To find the biaxial strain in the (001) plane at which Ba2Bi2O5 (P2_1/c) had an effective hole mass of 1.60 mₑ, within 0.01 mₑ, a series of r2SCAN calculations was run in VASP. Runs could be performed only at -1.2, 0, +1.2 and +2.4 %.

The first value obtained, at 0 %, was 1.46 mₑ. The value lay below the target, but one run did not indicate the direction of change. A second run at +2.4 % gave 1.59 mₑ. The search was therefore finished, having reached 1.60 mₑ within the tolerance.